**Exercise: finding a wanted surface energy among films with (11-20) faces**

Exercise: search 10 films with (11-20) faces for a surface energy of 0.389 J/m². The tolerance is 0.040 J/m². We calculate one candidate at a time with PET-OMat-S+D3(BJ) in UPET. Before starting, we collect the mean nearest-neighbour distance of each candidate. These results come from earlier calculations and appear in the table below.

```
candidate           crystal structure   film  mean nearest-neighbour distance (Å)
MgZn3O4(11-20)                   P3m1  6.5 Å                                 1.92
Cd3TeSeS(11-20)                  P3m1  8.7 Å                                 2.60
MgZn2Cd2Te5(11-20)                R3m  8.9 Å                                 2.68
BaSrO2(11-20)                    R-3m  9.6 Å                                 2.52
AlTlAsP(11-20)                   P3m1  8.2 Å                                 2.45
BeCdSeS(11-20)                    R3m  5.8 Å                                 2.19
In3As2P(11-20)                   P3m1  6.5 Å                                 2.60
AlGaInN3(11-20)                  P3m1  9.1 Å                                 1.94
MgZn2S3(11-20)                    R3m  3.8 Å                                 2.28
CdS(11-20)                   wurtzite  4.2 Å                                 2.48
```

Earlier results give us a guide for films with (11-20) faces. In them, the mean nearest-neighbour distance and the surface energy mostly move in opposite directions. So a larger mean nearest-neighbour distance points to a lower surface energy.

We start with BaSrO2(11-20). The calculation gives 1.186 J/m². That value is too high. A larger mean nearest-neighbour distance should help, so we try MgZn2Cd2Te5(11-20) (2.68 Å). The result is 0.383 J/m². This lies within the tolerance. The search therefore stops at this crystal.